The share of V replaced by Mo at which the volume per atom of VCoSi (half-Heusler) reaches 13.84 Å³ within 0.05 Å³ is sought. It is determined by PET-OMat-S calculations with UPET. Results can be obtained at 0, 25, 50, 75 and 100 % and at no intermediate or additional settings.

Starting at 25 %, the result is 13.52 Å³.

This is too low, and the direction is not yet known, so a second run is made at 0 %. It gives 13.28 Å³.

From a straight line through the last two results, the target is expected at about 58 %. The run at 50 %, the nearest possible, gives 13.73 Å³.

Continuing in the same direction, a run at 100 % gives 14.22 Å³.

The results at 50 % and 100 % bracket the target. The next run, at 75 %, gives 13.96 Å³.

No setting meets the target. The target of 13.84 Å³ lies between the results for the neighbouring settings 50 % and 75 %, but neither result is within the tolerance. The closest is 50 %, with 13.73 Å³. A straight-line interpolation between the two reaches the target at about 62 %.